CsCl (CsCl type): finding the biaxial strain in the (001) plane that gives a chosen mean nearest-neighbour distance

Which biaxial strain in the (001) plane brings the mean nearest-neighbour distance of CsCl (CsCl type) to 3.493 Å, within 0.003 Å? Calculations with PBEsol, carried out in Quantum ESPRESSO 7.5, settle this. Runs are possible at -1.5, -0.75, 0, +0.75 and +1.5 % and at no other setting.

A first calculation at +1.5 % gives 3.546 Å. The value so far is too high. It is known that stretching a crystal usually moves its atoms apart. The next setting is therefore +0.75 %, on the side this points to. It gives 3.532 Å.

By a linear estimate, the target lies at about -1.34 %. The closest setting we can use is -1.5 %, which gives 3.493 Å. This lies within the tolerance. The search ends here.